## Finding the biaxial strain in the (001) plane that gives a target mean nearest-neighbour distance for Li6BrClO2 (P4/mmm)

Calculations with PBEsol in Quantum ESPRESSO were used to find the biaxial strain in the (001) plane at which the mean nearest-neighbour distance of Li6BrClO2 (P4/mmm) is 2.0917 Å, within 0.0010 Å. The setting can only take the values -2, -1, 0, +1 and +2 %.

Starting at +1 % gives 2.1017 Å.

Current result: too high. Stretching a crystal usually moves its atoms apart, so the correction points one way, and 0 % is the next run. It gives 2.0952 Å.

A straight-line estimate through the last two runs gives about −0.5 %. Running the nearest setting, −1 %, yields 2.0893 Å.

The search ends without a setting inside the tolerance. 2.0917 Å lies between the results of the neighbouring settings −1 % and 0 %. Of the two, −1 % is closer, with 2.0893 Å. Drawing a straight line between both results gives about −0.6 % at the target.